## Matching a set density within crystals that contain gold

This section looks for a crystal among 13 crystals that contain gold whose density is 19.51 g/cm³, within 0.40 g/cm³. Candidates are calculated one after another with LDA in SIESTA 5.4.2. Known values of mean atomic mass for all candidates are listed here.

```
candidate	structure	mean atomic mass (u)
Ga2Au2TeSe3	P3m1	112
Au5W3	Im-3m	192
In4Ag6AuPd	Cm	117
Ni2AgAuPd2Sn2	P3m1	109
In2AgAuS4	I-4	83
Cs3Rb3Au2Ge8	Pmm2	102
GaAuS2	I-42d	83
In2NiAu	P2/m	121
CuAuSn2	Imm2	124
In5Au3Sn3Sb	Amm2	137
Au2PdSn	Heusler	155
InAuSe2	R-3m	117
AlAu	CsCl type	112
```

Guided by earlier results for crystals that contain gold, the search assumes that a higher mean atomic mass mostly means a higher density.

The first candidate is Ga2Au2TeSe3, and its density comes out as 7.24 g/cm³. The result falls short of the target. Moving to a higher mean atomic mass, the next candidate is Au5W3 (192 u), which gives 19.59 g/cm³. This crystal is the one that was looked for, found after two runs.